We determine the biaxial strain in the (001) plane at which the density of GaInAsP (Pmm2) reaches 4.830 g/cm³ within 0.005 g/cm³, using TPSS calculations in VASP. Runs are available at -1, -0.5, 0, +0.5 and +1 % and at no intermediate values.

The first run, at 0 %, gives 4.878 g/cm³. Physical reasoning sets the next step: stretching a crystal usually lowers its density. As the value is too high, the search continues at +1 % and obtains 4.829 g/cm³. Since this matches the target of 4.830 g/cm³ within the tolerance, no further runs are needed. Exactly 4.830 g/cm³ corresponds, by interpolation, to roughly +0.980 %.